Screening crystals of space group R3m for a target minimum direct gap

The minimum direct gap is to be calculated, candidate by candidate, for 12 crystals of space group R3m until one matches 3.3 eV within 0.1 eV. All runs use HSE06 in VASP 6.6.1. Before the calculations, each crystal structure was relaxed with PBEsol. The mean atomic mass of each candidate is already known and listed below.

| candidate | mean atomic mass (u) |
|---|---|
| Tl3SbSe3 | 138.83 |
| Ge2SiN4 | 32.77 |
| ZrSi2N4 | 29.06 |
| Y2ScGaN4 | 43.56 |
| BaSr2TiWO8 | 51.71 |
| ZnAlInO4 | 38.74 |
| BaSr2TiMoO8 | 44.95 |
| AlGa4As3P2 | 59.26 |
| Zn2TeS | 72.60 |
| Mg4HgTe5 | 93.58 |
| BaSr2TiCrO8 | 41.57 |
| ZrSiC2 | 35.83 |

Guided by earlier results for crystals of space group R3m, in which the minimum direct gap is mostly smaller where the mean atomic mass is higher, the search proceeds accordingly.

1. The first candidate is Zn2TeS, with a minimum direct gap of 1.3 eV.
2. Too low: the next candidate needs a lower mean atomic mass. ZrSi2N4, at 29.06 u, yields 3.3 eV.

With the target of 3.3 eV met, this crystal is the one sought, found after two runs.